Uniaxial stress of Na2MoO4 (spinel) as a function of strain along [001] under uniaxial stress

The aim is to find the strain along [001] under uniaxial stress at which the uniaxial stress of Na2MoO4 (spinel) equals -1.274 GPa to within 0.100 GPa. Calculations were performed with LAK in VASP 6.6.1. Calculations are available only at -1, -0.5, +0.5 and +1 %.

Starting at +0.5 %, the calculation gives 0.626 GPa.

The value obtained so far is too high, and more stretching needs more tensile stress. The search therefore moved to -1 %, where the result is -1.229 GPa.

The deviation from the target of -1.274 GPa is within the tolerance, and the search ends after two runs.